For Cd2TeSe (R3m), the question was at which biaxial strain in the (0001) plane its strain normal to the plane would equal -0.927 %, to within 0.200 %. Runs with PBEsol in VASP 6.6.1 were made to answer it. Runs were possible at -2, -1, +1 and +2 % and at no intermediate or further settings.

A first run was made at -1 % and gave 0.876 %.

The result up to this point had been too high. As a crystal that is stretched in a plane usually gets thinner across it, +1 % lay on the side that should correct this, and it gave -0.866 %.

The search was therefore finished, having reached -0.927 % within the tolerance.